We want to find the pressure at which FeNi3 (R-3m) has a density of 9.60 g/cm³, give or take 0.02 g/cm³. The runs use PBEsol in VASP 6.6.1. For this question the available settings are 0, 3, 6, 9 and 12 GPa. Intermediate values cannot be run.

The search begins at 0 GPa, with a result of 9.13 g/cm³.

The result so far is too low, and pressure raises the density. On that basis the search continues with 6 GPa, which returns 9.38 g/cm³.

Drawing a straight line through the last two results, we expect the target at about 11.3 GPa. The nearest setting we can use is 12 GPa, and it gives 9.60 g/cm³.

This meets the target of 9.60 g/cm³ within the tolerance, so no further runs are needed.